### Crystals of space group I4/mmm that contain cadmium screened by density

Target: a density of 11.88 g/cm³ ± 0.30 g/cm³. Candidates: 10 crystals of space group I4/mmm that contain cadmium. Method: PET-OMat-S, UPET, one candidate per run. The mean atomic mass of each candidate is already known and is listed below.

```
candidate   mean atomic mass (u)
Rb5Cd2As3                  87.69
Hf2Cd                     156.46
Cd6SnSe7                   96.14
Cd2Pt10AsP                162.97
Ti2Cd                      69.38
Cs5Cd2As3                 111.41
K5Cd2As3                   64.51
Na5Cd2As3                  56.45
Zn3Cd                      77.14
Cd3Se2S                    87.87
```

Within crystals of space group I4/mmm that contain cadmium, the mean atomic mass and the density have so far tended to rise together, those with a higher mean atomic mass mostly having a higher density. This informs the selection.

1. First to be calculated is Cd3Se2S, with 6.39 g/cm³.
2. Below target. Next: Cd2Pt10AsP, higher mean atomic mass (162.97 u). Result: 16.46 g/cm³.
3. The result exceeds the target. The next candidate therefore has a lower mean atomic mass: Cs5Cd2As3 (111.41 u), which gives 4.86 g/cm³.
4. This is too low, so a crystal with a higher mean atomic mass is taken next: Hf2Cd, with 156.46 u. It gives 11.78 g/cm³.

This crystal meets the target of 11.88 g/cm³, which concludes the search after four runs.